Here I determine the share of Sn replaced by Ge at which HfSn3O8 (C2/m) reaches a mean nearest-neighbour distance of 1.9915 Å, within 0.0080 Å, by calculation with SevenNet-l3i5 in SevenNet. I can only carry out calculations at 0, 33.3, 66.7 and 100 % and at no other setting.

At 66.7 % I obtain 1.9420 Å. The value is below the target. To learn which direction raises it, I run a second point at 33.3 % and get 1.9916 Å.

That is close enough to the target of 1.9915 Å, and I stop. Interpolation between the runs places exactly 1.9915 Å near 33.4 %.